# MgO (rock salt): the thickness of a film with (001) faces that gives a chosen minimum direct gap

Calculations with PBE in FLEUR MaX-R8.1 are used to find the thickness of a film with (001) faces that brings the minimum direct gap of MgO (rock salt) to 3.661 eV, within 0.009 eV. Relaxation of the crystal structures had been done with PBEsol before the present calculations. Calculations can be done at 6.3, 8.4, 10.5 and 12.6 Å and at no other setting.

The first value, obtained at 12.6 Å, is 3.744 eV. A value that is too high at the outermost setting leaves a single direction open. The search therefore continues with 8.4 Å and obtains 3.657 eV. With 3.657 eV at 8.4 Å, the target of 3.661 eV is met after two runs.